# AlSb (zinc blende): finding the pressure for a given minimum direct gap

For AlSb (zinc blende), which pressure gives a minimum direct gap of 2.40 eV, within 0.05 eV? Each run is a PBEsol calculation in Quantum ESPRESSO. The set of possible settings is fixed. It consists of 0, 2, 4 and 8 GPa.

At 0 GPa, the first run gives 1.46 eV. A value that is too low at an end setting leaves one direction open. The search takes that direction. 4 GPa gives 1.97 eV. The last two runs define a straight line. It hits the target near 7.4 GPa. The run at 8 GPa, the nearest setting, gives 2.39 eV. The result is close enough to the target 2.40 eV. No further run is needed.

The runs described so far are listed below in order.

```
pressure (GPa)  minimum direct gap (eV)
0                                  1.46
4                                  1.97
8                                  2.39
```